To find which of 11 crystals of space group Pm has an effective electron mass of 1.019 mₑ, within 0.030 mₑ, we run PBEsol calculations in GPAW 26.7.0 on one candidate at a time.

From earlier calculations we already know the band gap for each candidate:

```
candidate,band gap (eV)
Sc2AlGa4InAs8,0.5
AlGa2As3,0.8
Mg3Cd5Hg2Se8S2,0.4
AlGaInAs3,0.4
GaInSeS,0.8
MgCd5Se3S3,0.9
Sc3BN4,0.7
LaYScBiO6,2.0
ZrSi4GeN8,2.5
Al2Ga3InAs6,0.5
NbZn2BiN4,0.8
```

We can use a trend from earlier results: in crystals of space group Pm, a larger band gap usually comes with a larger effective electron mass. First comes GaInSeS: 0.302 mₑ. The result is below the target, so we move to a larger band gap. The crystal LaYScBiO6, at 2.0 eV, gives 1.014 mₑ. This is the crystal we were looking for.